This section finds the share of Al replaced by Ga at which the density of states near the Fermi level of ScAl2 (cubic Laves) comes to 0.541 states/eV per atom, within 0.004 states/eV per atom, using calculations with PBE in FLEUR. Structural relaxation was done beforehand with PBEsol, a different method from that of the calculations themselves. Calculations are available only at 0, 25, 50, 75 and 100 %.

Starting at 25 %, the result is 0.523 states/eV per atom. As the value falls short of the target and the direction is not yet known, the next run is at 50 %. It gives 0.503 states/eV per atom. A straight line through the last two runs reaches the target at about 2 %. The nearest available setting is 0 %, which gives 0.541 states/eV per atom. Since the value is now within the tolerance, no further runs are needed. The search took three runs in all.